The task is to identify which of 11 crystals that contain yttrium has a band gap within 0.10 eV of 1.52 eV, calculating the band gap with PBEsol in VASP for one candidate at a time. Earlier calculations already provide the mean nearest-neighbour distance for each candidate. These values are:

```
candidate  structure  mean nearest-neighbour distance (Å)
Ca3Y3Sn2        Pmmm                               3.3781
YAlB2N4          R3m                               1.7022
YGaAu       P6_3/mmc                               2.7595
YNbSiGeO8      I-4m2                               1.7675
Y2MgSnO6      P4/mmm                               2.0697
YSc2InO6          Cm                               2.0711
YAg2Sn       Heusler                               2.9912
Y3VO6          P-62m                               2.0416
Lu3YMg2           C2                               3.3058
YSc3Al2O9       P3m1                               2.0598
YGaO3           P3m1                               1.9980
```

The search draws on a trend seen earlier for crystals that contain yttrium: a larger mean nearest-neighbour distance mostly comes with a smaller band gap.

We start with Y3VO6: 0.00 eV. Too low. Next is YAlB2N4, whose mean nearest-neighbour distance is smaller at 1.7022 Å. Result: 1.53 eV. With this result the crystal in question is found, after two runs.